The question addressed by these PET-MAD-S 1.6 calculations in UPET 0.3.1 is at which pressure the lattice parameter a of Ag2I3 (R-3c) equals 6.878 Å, within a tolerance of 0.030 Å. Only the settings 0, 2, 4 and 8 GPa were available for the runs.

We start at 0 GPa, where the calculation yields 7.380 Å.
At this point the result is too high. It is known that pressure usually shortens the lattice parameters. This points the search toward 2 GPa, where the value is 7.229 Å.
A straight line through the last two runs reaches the target at about 6.6 GPa. The nearest available setting is 8 GPa, which gives 6.873 Å.
The result lies within the tolerance, and the search is complete after three runs.